Which biaxial strain in the (001) plane brings the mean nearest-neighbour distance of HfTiPb2O6 (I4/m) to 2.143 Å, within 0.002 Å? Calculations with PBE, carried out in CP2K, settle this. Calculations can be run only at the settings -1.6, -0.8, 0, +0.8 and +1.6 %.

Starting at +0.8 %, we obtain 2.151 Å. The current value is too high. Since stretching a crystal usually moves its atoms apart, the setting should move accordingly. The next run uses -0.8 %. Its value is 2.138 Å. A linear estimate from the last two runs puts the target near -0.18 %. We run at 0 %, the closest available setting, and obtain 2.146 Å. No available setting meets the target of 2.143 Å. The two neighbouring settings -0.8 % and 0 % give results on either side of it. Both miss the tolerance. The nearest result is that of 0 %, which gives 2.146 Å. Linear interpolation places the target at about -0.30 %.